The minimum direct gap of 9 crystals of space group R-3m that contain nitrogen is calculated one by one with PBE0@PBE in GPAW until one comes within 0.1 eV of 4.0 eV. All structures used here had first been relaxed with PBEsol.

The mean atomic mass of each candidate is already known and is listed below.

```
candidate  mean atomic mass (u)
MgGeN2                       31
MgPbN2                       65
AlBN2                        16
CdCN2                        38
Li4NCl                       13
CdGeN2                       53
PbCN2                        62
InAlN2                       42
CaCN2                        20
```

Since earlier results for crystals of space group R-3m that contain nitrogen show that those with a higher mean atomic mass mostly have a smaller minimum direct gap, the mean atomic mass of each candidate offered a guide to where its minimum direct gap would lie.

1. The first candidate is CaCN2, and its minimum direct gap comes out as 6.4 eV.
2. The result lies above the target. The next candidate therefore has a higher mean atomic mass: CdGeN2, at 53 u, which gives 2.6 eV.
3. A straight line through the last two results puts the target at a mean atomic mass of about 41 u. Of the candidates left, InAlN2 comes nearest (42 u), and it gives 4.2 eV.

The search stops without a match. Based on the values obtained so far, a suitable crystal would need a mean atomic mass from 42 u to 53 u, and no remaining candidate has one in that range. Of the crystals computed, InAlN2 came nearest, with 4.2 eV.